The aim is a defect formation energy of 1.94 eV, within 0.06 eV, among 9 zinc vacancies in crystals that contain sulfur. Each candidate gets its own PET-OMAD-S calculation in UPET. From earlier runs, the maximum shift of a host atom of each candidate is as follows.

```
candidate	crystal structure	defect	max. shift of a host atom (Å)
Zn5Cd5Te8S2	Cm	Zn vacancy (site 5 of 5), cell of 39 atoms	0.38
Zn6TeSe3S2	P3m1	Zn vacancy (site 5 of 6), cell of 35 atoms	0.29
Zn7HgSe2S6	Cm	Zn vacancy (site 5 of 7), cell of 31 atoms	0.27
Zn4Cd4Te7S	Cm	Zn vacancy (site 2 of 4), cell of 31 atoms	0.26
Zn7HgTe2S6	P3m1	Zn vacancy (site 1 of 7), cell of 47 atoms	0.27
ZnCuS2	P-4m2	Zn vacancy, cell of 31 atoms	0.12
Zn2Cd2SeS3	P3m1	Zn vacancy (next to 3 S and 1 Se), cell of 31 atoms	0.24
Zn3BeS4	R3m	Zn vacancy (site 2 of 3), cell of 31 atoms	0.13
Zn6TeSeS4	P3m1	Zn vacancy (site 3 of 6), cell of 35 atoms	0.19
```

Previous data on zinc vacancies in crystals that contain sulfur link a larger maximum shift of a host atom to a lower defect formation energy in most cases, and that steers which candidate comes next.

For the Zn vacancy in Zn2Cd2SeS3, the first candidate, the calculated defect formation energy is 3.25 eV. With the value too high, the Zn vacancy in Zn5Cd5Te8S2 comes next for its larger maximum shift of a host atom of 0.38 Å, and it gives 1.90 eV. This is the crystal we were looking for, so the search stops here.